The question addressed here is what share of Mo replaced by W gives AlMo3 (Immm) a lattice parameter b of 4.5486 Å, allowing a deviation of 0.0010 Å. It is answered by calculations with EAM in LAMMPS 22 Jul 2025. Runs can be carried out at 0, 33.3, 66.7 and 100 % and at no other settings.

At 0 %, the initial calculation yields 4.5451 Å.

With the first run at the outermost setting and its value too low, only settings on the opposite side are left to consider. The next run, at 33.3 %, gives 4.5485 Å. The result is within the tolerance, so no further runs are needed. The search required two runs in total.